Target minimum direct gap for Al2SbAs (P-4m2): a scan over strain along [100] under uniaxial stress

We seek the strain along [100] under uniaxial stress for which the minimum direct gap of Al2SbAs (P-4m2) equals 0.75 eV within 0.01 eV. The calculations are done with LDA using CP2K 2026.2. Runs were possible only at the settings -3, -2, -1 and 0 %.

At 0 %, the calculation yields 0.81 eV.

Since the first setting lies at one end of the range, a result that is too high leaves only one side open. The search moves to −1 %. This run gives 0.75 eV. The result falls within the tolerance. In total, the search took two runs.